GaInAsP (Pm): finding the biaxial strain in the (100) plane that gives the wanted density

We want the density of GaInAsP (Pm) to be 4.923 g/cm³, give or take 0.020 g/cm³. The setting we change is the biaxial strain in the (100) plane. Each run is a PBEsol calculation in VASP. Pick from -3, -1.5, 0, +1.5 and +3 %. Those are the only settings we can run.

First run: at -1.5 %, we get 5.144 g/cm³. The last value was too high. Since stretching a crystal usually lowers its density, the right move is toward +1.5 %. The result there is 4.926 g/cm³. The search ends here, after two runs, since this result meets the target within the tolerance.